# Matching a wanted change in volume per atom within point defects in crystals that contain mercury

Using VASP with r2SCAN, we calculate the change in volume per atom of 8 point defects in crystals that contain mercury one by one until one comes to 3.0 %, within 0.2 %. Earlier calculations give the distance to the site's neighbours of each candidate:

| candidate | crystal structure | defect | mean distance to neighbours (Å) |
|---|---|---|---|
| Zn4HgTe5 | I-4 | Cd-doped, cell of 40 atoms | 2.822 |
| Zn3CdHgS5 | R3m | 11.1% Ga | 2.362 |
| Zn2BeHg3S6 | Cm | 8.33% I | 2.908 |
| CdHgS2 | R3m | Zn-doped, cell of 28 atoms | 2.354 |
| Zn3Hg3TeSe5 | P3m1 | 20% Bi | 2.885 |
| Cd2HgTe3 | Pm | Zn-doped, cell of 24 atoms | 2.688 |
| Zn3HgSe2S2 | Pmm2 | Te-doped, cell of 32 atoms | 2.601 |
| MgCdHgTe3 | P3m1 | Li-doped, cell of 36 atoms | 2.746 |

Candidates are chosen using a trend seen in earlier results for point defects in crystals that contain mercury. Those with a larger distance to the site's neighbours mostly show a larger change in volume per atom. The first result, for Li-doped MgCdHgTe3, is −1.0 %. The value is short of the target, so we pick Zn2BeHg3S6 with 8.33% I, whose distance to the site's neighbours is larger at 2.908 Å. The calculation gives 7.5 %. Linear estimate from the last two results: a distance to the site's neighbours of about 2.822 Å. The nearest remaining candidate, Cd-doped Zn4HgTe5 at 2.822 Å, gives 0.0 %. The straight line through the last two results reaches the target at a distance to the site's neighbours of about 2.856 Å. Next is Zn3Hg3TeSe5 with 20% Bi, whose distance to the site's neighbours of 2.885 Å is nearest, and the result is 3.1 %. The result is close enough to 3.0 %, and this crystal completes the search.